The aim is the share of Co replaced by Ir that brings the volume per atom of TiCoSb (half-Heusler) to 19.034 Å³ within 0.100 Å³. The calculations use PBEsol in VASP 6.6.1. Calculations are available only at 0, 25, 50, 75 and 100 %.

At 75 %, the first calculation yields 18.365 Å³.

This is below the target, and a single run does not show which way to move, so a second run is made at 100 %. It gives 18.967 Å³. This result lies within the tolerance, which ends the search after two runs.